## Search among crystals that contain sodium for a crystal with a given c-axis lattice thermal conductivity at 300 K

Which of 8 crystals that contain sodium has a c-axis lattice thermal conductivity at 300 K of 1.46 W/(m K), within 0.20 W/(m K)? I calculate the c-axis lattice thermal conductivity at 300 K candidate by candidate with PBEsol in Quantum ESPRESSO 7.5.

Earlier calculations give the following Debye temperature for the candidates.

<table>
<tr><th>candidate</th><th>structure</th><th>elastic Debye temperature (K)</th></tr>
<tr><td>NaNbO2</td><td>P6_3/mmc</td><td>607.4</td></tr>
<tr><td>NaNbSe2</td><td>P6_3/mmc</td><td>333.4</td></tr>
<tr><td>NaMgAs</td><td>P4/nmm</td><td>310.1</td></tr>
<tr><td>NaNbS2</td><td>P6_3/mmc</td><td>446.5</td></tr>
<tr><td>NaRhO2</td><td>R-3m</td><td>507.7</td></tr>
<tr><td>NaZnP</td><td>P4/nmm</td><td>355.3</td></tr>
<tr><td>NaZnAs</td><td>P4/nmm</td><td>278.1</td></tr>
<tr><td>NaTlO2</td><td>R-3m</td><td>320.0</td></tr>
</table>

Guide for the search: among crystals that contain sodium, earlier results show that a higher Debye temperature mostly comes with a higher c-axis lattice thermal conductivity at 300 K. I start with NaRhO2. Its c-axis lattice thermal conductivity at 300 K comes out as 7.76 W/(m K). Too high. The next candidate has a lower Debye temperature: NaZnAs (278.1 K). The result is 1.55 W/(m K). This is the crystal sought. The search is complete.